**The biaxial strain in the (0001) plane at which GeSiC2 (R3m) attains a given density**

The biaxial strain in the (0001) plane is sought at which GeSiC2 (R3m) has a density of 4.506 g/cm³, within 0.010 g/cm³, using calculations with PET-OMAD-S+D3(BJ) in UPET. Runs could be performed at 0, +1, +2 and +3 % and at no other settings.

The initial run at +2 % yields 4.417 g/cm³. The value so far is too low. Since stretching a crystal usually lowers its density, the next setting is +1 %, which gives 4.501 g/cm³. This is close enough to the target, and two runs suffice.